Which of 10 crystals of the CsCl type has a density of 11.33 g/cm³, within 0.30 g/cm³? We answer this by calculating the density with mBEEF in VASP, one candidate after the other.

Each candidate's mean atomic mass is known in advance. The values are:

| candidate | mean atomic mass (u) |
|---|---|
| AgRu | 104 |
| VMo | 73 |
| VRe | 119 |
| CuPt | 129 |
| PtRu | 148 |
| FeCo | 57 |
| GaPt | 132 |
| VCr | 51 |
| AgPt | 151 |
| AlRu | 64 |

For crystals of the CsCl type, earlier results suggest that the density is mostly higher when the mean atomic mass is higher. The choice of candidates follows this trend. For the first candidate, VCr, the calculation gives 7.21 g/cm³. The target lies above this result, so the search continues with AgRu, which has a higher mean atomic mass of 104 u. It yields 11.52 g/cm³. This is the crystal the search was looking for.